Which of 11 crystals of space group P4/mmm has an effective electron mass of 0.21 mₑ, within 0.01 mₑ? The effective electron mass is calculated with r2SCAN in VASP, one candidate at a time. From earlier calculations, the band gap is known for every candidate:

\begin{tabular}{lr}
\hline
candidate & band gap (eV) \\
\hline
Ba2SrSn3O9 & 1.7 \\
Ba2SrZr3O9 & 3.7 \\
KYZr2O6 & 3.3 \\
NaScSn2O6 & 2.3 \\
Ba4CaSn5O15 & 1.6 \\
SrSn2PbO6 & 2.2 \\
Mg3ZnSe4 & 0.8 \\
KLiBr2 & 4.8 \\
Ca2ZrHfO6 & 4.0 \\
HfSnSO2 & 0.9 \\
CaTaNO2 & 0.9 \\
\hline
\end{tabular}

In earlier results for crystals of space group P4/mmm, crystals with a larger band gap mostly show a larger effective electron mass, and the candidates are chosen accordingly.

1. HfSnSO2 is the first candidate. Its effective electron mass is 0.14 mₑ.
2. Too low. Next comes Ba4CaSn5O15, whose band gap is larger at 1.6 eV, and it gives 0.21 mₑ.

This matches the target of 0.21 mₑ within the tolerance, and after two runs the crystal sought has been found.